Using VASP with PBEsol, we search for the biaxial strain in the (11-20) plane that brings the mean nearest-neighbour distance of La2SO2 (P-3m1) to 2.5262 Å within 0.0005 Å. The accessible settings are restricted to -1.2, 0, +1.2 and +2.4 %.

The run at 0 % returns 2.5202 Å. The result so far is too low. Given that stretching a crystal usually moves its atoms apart, +1.2 % is run next and yields 2.5248 Å.

Continuing beyond the last setting to +2.4 % gives 2.5260 Å. With this result within tolerance, the search for 2.5262 Å ends.